Problem: at which thickness of a film with (111) faces does the mean nearest-neighbour distance of Al2Au (antifluorite) reach 2.582 Å, to within 0.003 Å? This is answered by calculations with r2SCAN in GPAW 26.7.0. We may carry out runs at 3.5, 6.9, 10.4 and 13.9 Å and at no intermediate or additional settings.

A first calculation at 3.5 Å yields 2.515 Å.

Since the first run was already at an end of the range and came out too low, all remaining settings lie on one side. 6.9 Å is next and gives 2.570 Å.

Not far enough yet. Going on to 13.9 Å gives 2.582 Å.

This falls within the tolerance, which ends the search.

The table below lists every run described above, in the order in which it was carried out.

| thickness (Å) | mean nearest-neighbour distance (Å) |
|---|---|
| 3.5 | 2.515 |
| 6.9 | 2.570 |
| 13.9 | 2.582 |